**Finding the biaxial strain in the (110) plane at which Si (diamond) reaches a given in-plane stress**

The question is at which biaxial strain in the (110) plane the in-plane stress of Si (diamond) reaches 3.146 GPa, within 0.700 GPa. I answered it with SCAN calculations in GPAW 26.7.0. We can only run the calculations at -3, -1.5, +1.5 and +3 %.

At -1.5 %, the first run gives -3.482 GPa. The value so far is too low. Since more stretching needs more tensile stress, the next run was +1.5 %, which gave 3.276 GPa. This meets the target of 3.146 GPa within the tolerance, and the search stops after two runs. An interpolation between the runs places exactly 3.146 GPa at about +1.44 %.